### Finding the share of V replaced by Hf that gives TiV3Mo8 (P-4m2) a desired lattice parameter c

Suppose we need the lattice parameter c of TiV3Mo8 (P-4m2) to be 7.31 Å, within 0.01 Å. Calculations with PBEsol in GPAW tell us which share of V replaced by Hf achieves this. Calculations are available only at the following settings: 0, 33.3, 66.7 and 100 %.

A first calculation at 100 % yields 7.45 Å. Starting at the limit of the range, the first run gave too high a value. The remaining settings all lie on one side of it. Of these, 33.3 % comes next. Its run gives 7.31 Å. With that, the target is met within the tolerance, and the search ends.